Calculations with PBEsol+D3(BJ) in GPAW serve to locate the share of Al replaced by Ga at which Zn2Al3InO8 (Cm) reaches a band gap of 2.002 eV, within 0.050 eV. All calculations start from structures previously relaxed with PBE. Runs are possible at 0, 33.3, 66.7 and 100 % only, so the answer has to be one of these settings.

Starting at 33.3 %, the calculation gives 1.685 eV. This is too low, and one run does not show which way to go, so a second run is made at 0 %. It gives 2.027 eV.

Here the target of 2.002 eV is met within the tolerance, after two runs in total. Between the runs, an interpolation places the setting for exactly 2.002 eV near 2.4 %.